### Finding the right biaxial strain in the (110) plane for a target Fermi velocity in Ta (bcc)

At which biaxial strain in the (110) plane does the Fermi velocity of Ta (bcc) come to 5.68 ×10⁵ m/s, within 0.03 ×10⁵ m/s? I tried to answer this with r2SCAN calculations in GPAW. Only the following settings could be computed: 0, +1.5, +3 and +4.5 %.

I began with +4.5 %, which gives 5.51 ×10⁵ m/s.

Because I had started at an extreme setting and fallen short, there was only one direction left to go. I moved to +3 % and obtained 5.67 ×10⁵ m/s. This is within the tolerance, so the search is over.